**Crystals of three elements: selection of a crystal with a given density of states at the Fermi level**

A crystal with a density of states at the Fermi level of 0.137 states/eV per atom, within a tolerance of 0.020 states/eV per atom, is sought among 11 crystals of three elements. Calculations are performed one crystal at a time, with LDA in SIESTA 5.4.2.

Earlier calculations provide the mean nearest-neighbour distance for every candidate, as shown below.

| candidate | structure | mean nearest-neighbour distance (Å) |
|---|---|---|
| TaSnSe4 | P2/m | 2.606 |
| WAsI | P-6m2 | 2.669 |
| Ge3Sn4C | P-43m | 2.412 |
| Cd3Pd3Sb2 | Pm | 2.727 |
| GeSn2C | R3m | 2.317 |
| Bi2SbTe3 | P-3m1 | 3.167 |
| CdGeN2 | P3m1 | 1.921 |
| ZrTaC2 | P4/mmm | 2.255 |
| CdSiN2 | P-6m2 | 1.938 |
| CuIrMo2 | Pmm2 | 2.659 |
| CuAuSn2 | Imm2 | 2.616 |

The choice of candidates is guided by earlier results for crystals of three elements, in which a larger mean nearest-neighbour distance mostly goes with a higher density of states at the Fermi level.

The search begins with CdSiN2, giving 0.391 states/eV per atom. To bring the value down, the search moved to a smaller mean nearest-neighbour distance: CdGeN2, with 1.921 Å, gave 0.125 states/eV per atom. This is within the tolerance of the target, so this crystal is the one sought, and the search was ended after two runs.